The question is which biaxial strain in the (001) plane gives FePO4 (Cmcm) a volume per atom of 11.45 Å³, to within 0.03 Å³. I answered it with PBE calculations in VASP. Runs are only available at -2, -1, 0, +1 and +2 %.

I started at -2 % and got 11.04 Å³. The value is too low, and since stretching a crystal usually gives it more volume, the next run uses -1 %. It gives 11.17 Å³. A straight line through the last two runs reaches the target at about +1.2 %. The nearest available setting is +1 %, which gives 11.44 Å³. That is within the tolerance, so the search stops here.

Every run above is in the table below, in the order it was made.

```
strain (%),volume per atom (Å³)
-2,11.04
-1,11.17
1,11.44
```